## Setting the volume per atom of HfMo5CN5 (P3m1) through the choice of biaxial strain in the (0001) plane

Which biaxial strain in the (0001) plane gives HfMo5CN5 (P3m1) a volume per atom of 10.224 Å³, within 0.010 Å³? Runs with PET-MAD-S 1.6 in UPET settle it. The available settings are -2.25, -1.5, -0.75 and 0 %, and no others.

The run at 0 % comes first and returns 10.419 Å³.

The value so far is too high. Since stretching a crystal usually gives it more volume, the next setting is −1.5 %, which gives 10.222 Å³.

That meets the target 10.224 Å³ within the tolerance. Search complete after two runs.

Between the runs, interpolation gives about −1.485 % for a value of exactly 10.224 Å³.